Target volume per atom of TiNbSi2 (Pmmm) and the corresponding strain along [010] under uniaxial stress

The task is to find the strain along [010] under uniaxial stress at which the volume per atom of TiNbSi2 (Pmmm) reaches 15.429 Å³, to within 0.007 Å³. Calculations with PBE in CP2K 2026.2 are used to answer it. The settings that can be calculated are -3, -1.5, 0, +1.5 and +3 %. Values in between cannot be run.

The first run, at 0 %, gives 15.367 Å³. The result stands too low, and stretching a crystal usually gives it more volume. On that basis +1.5 % is chosen next and gives 15.403 Å³. The last two runs, joined by a straight line, point to about +2.6 %. The run at +3 %, the nearest available, gives 15.428 Å³. That is within tolerance. The required setting is +3 %, giving 15.428 Å³ against a target of 15.429 Å³, found in three runs.